**Search over biaxial strain in the (110) plane for a target mean nearest-neighbour distance in BeS (zinc blende)**

We look for the biaxial strain in the (110) plane that gives BeS (zinc blende) a mean nearest-neighbour distance of 2.099 Å, to within 0.002 Å, using PBEsol in Quantum ESPRESSO. The only settings we can calculate are -1.5, -0.75, 0, +0.75 and +1.5 %.

First run at 0 %: 2.094 Å. The value so far is too low. Since stretching a crystal usually moves its atoms apart, the next run moves to +0.75 %, which gives 2.098 Å. This is within the tolerance, so the search stops here.